Searching films with (111) faces for a target ionisation energy

Using PBEsol in VASP, we go through 11 films with (111) faces one by one, looking for an ionisation energy of 4.83 eV within 0.10 eV. For the structures, we relied on a prior relaxation with PBE. For each candidate, the band gap from earlier calculations is as follows.

| candidate | crystal structure | film | band gap (eV) |
|---|---|---|---|
| Mg2Sn(111) | antifluorite | 3.9 Å | 0.326 |
| Ge(111) | diamond | 10.0 Å, H-capped | 0.277 |
| CdF2(111) | – | 10 Å, F at the surface | 2.981 |
| Cd3Br2F4(111) | – | 10 Å, Br at the surface | 1.953 |
| Rb2TeCl6(111) | Fm-3m | 18.3 Å | 2.650 |
| SrH2(111) | fluorite | 6.8 Å | 1.943 |
| K2PtCl6(111) | Fm-3m | 17.3 Å | 1.833 |
| Cu2O(111) | Pn-3m | 12.4 Å | 0.430 |
| Cs2SnI6(111) | Fm-3m | 7.0 Å | 0.670 |
| Cs2TeCl6(111) | Fm-3m | 6.2 Å | 2.825 |
| Si(111) | diamond | 12.6 Å, H-capped | 0.888 |

Earlier results for films with (111) faces show that those with a larger band gap mostly have a higher ionisation energy, which helps choose where to look next.

First up is Rb2TeCl6(111), with an ionisation energy of 6.23 eV. The value lies above the target, and K2PtCl6(111), whose band gap of 1.833 eV is smaller, is tried next. The result is 6.69 eV. With K2PtCl6(111), the result went the wrong way despite the rule of thumb. The band gap is not the whole story, but we continue. Being too high, this points towards a smaller band gap. The candidate Cu2O(111), with a band gap of 0.430 eV, gives 4.85 eV. That fits the target of 4.83 eV, so this crystal is the answer.